Goal: find the biaxial strain in the plane normal to [001] that gives PtSe2 (2H-MoS2 type) a volume per atom of 21.6 Å³, to within 0.1 Å³. Method: r2SCAN+rVV10 in the unnamed code. The setting is limited to a fixed set. It can take -2.14, -0.55, 0 and +2.09 %, and nothing in between.

First run: −2.14 %. Result: 20.4 Å³. We try −0.55 % next, because the value is too low and stretching a crystal usually gives it more volume. The run gives 20.8 Å³. The linear estimate from the last two runs is about +2.63 %. We take +2.09 %, the closest available setting. The result is 21.6 Å³. At +2.09 % we get 21.6 Å³. This is within the tolerance, so the search ends here after three runs.

For reference, the full list of runs follows. They are in the order they were done.

```json
[
  {"strain (%)": -2.14, "volume per atom (Å³)": 20.4},
  {"strain (%)": -0.55, "volume per atom (Å³)": 20.8},
  {"strain (%)": 2.09, "volume per atom (Å³)": 21.6}
]
```